# Finding a crystal with a target minimum direct gap among crystals that contain zinc

We want to find, among 14 crystals that contain zinc, one with a minimum direct gap of 1.6 eV (within 0.1 eV). Each candidate is calculated in turn using PBE in FLEUR MaX-R8.1. The atomic positions and cell shapes were taken from a prior PBEsol relaxation. As a guide, the mean atomic mass of all candidates is listed here.

| candidate | structure | mean atomic mass (u) |
|---|---|---|
| ScZnGaO4 | Imma | 34.9 |
| CaMgZnO3 | P3m1 | 29.6 |
| Mg2ZnCdO4 | C2/m | 36.3 |
| ZnHg2Te3 | C2 | 141.6 |
| MgZnO2 | I4_1/amd | 30.4 |
| Zn2Be2Te3S | Cm | 70.5 |
| Zn2SeS | P3m1 | 60.4 |
| ScZn2Se3F | P-6m2 | 61.7 |
| Mg3Zn2O5 | I4/mmm | 28.4 |
| MgZnSe2 | Cm | 61.9 |
| MgZnSe2 | R3m | 61.9 |
| CaZnO2 | I4_1/amd | 34.4 |
| ZrTiZn2O6 | R3 | 36.6 |
| ZnCd2Te3 | I-4m2 | 112.2 |

To choose the next candidate, it helps that for crystals that contain zinc a higher mean atomic mass has mostly gone with a smaller minimum direct gap in earlier results. I started with Mg3Zn2O5, whose minimum direct gap comes out as 3.2 eV. Since the result is too high, I moved to a crystal with a higher mean atomic mass, namely Zn2Be2Te3S (70.5 u), which gives 1.3 eV. The value is below the target. A crystal with a lower mean atomic mass is needed, so I took Zn2SeS (mean atomic mass of 60.4 u), and it gives 1.6 eV. That is within tolerance, so this crystal is the answer to the search.